### Candidate crystals of space group C2/m that contain nitrogen for a prescribed minimum direct gap

We seek a crystal with a minimum direct gap of 1.51 eV, within 0.04 eV, among 10 crystals of space group C2/m that contain nitrogen. Each candidate is calculated in turn with r2SCAN, using GPAW.

Previous calculations have determined the formation energy of all candidates. The table gives these results.

```
candidate   formation energy (eV/atom)
YSc2In3N6                        -0.99
YScN2                            -2.03
Sc4AlInN6                        -1.60
Y6ScInN8                         -1.73
Sc2AlIn2N5                       -1.03
TaSeN                            -0.85
Y2Sc2AlN5                        -1.78
HfMoN2O2                         -1.74
Sc2AlN3                          -1.83
Sc5AlN6                          -2.00
```

Earlier work on crystals of space group C2/m that contain nitrogen links the formation energy to the minimum direct gap. Where the formation energy is higher, the minimum direct gap is mostly larger as well. This guides the selection.

First, Sc5AlN6 is examined. Its minimum direct gap is 1.10 eV.

Too low a value calls for a higher formation energy. The candidate Y6ScInN8, with -1.73 eV/atom, is calculated next and gives 1.11 eV.

The result is below the target. Moving to a higher formation energy leads to Sc4AlInN6, whose formation energy is -1.60 eV/atom. The calculation gives 2.08 eV.

The search ends without a match. The results so far and the rule that guided the search put the formation energy of the wanted crystal between -1.73 eV/atom and -1.60 eV/atom. None of the untried candidates falls in that range. The closest result was that of Y6ScInN8, at 1.11 eV.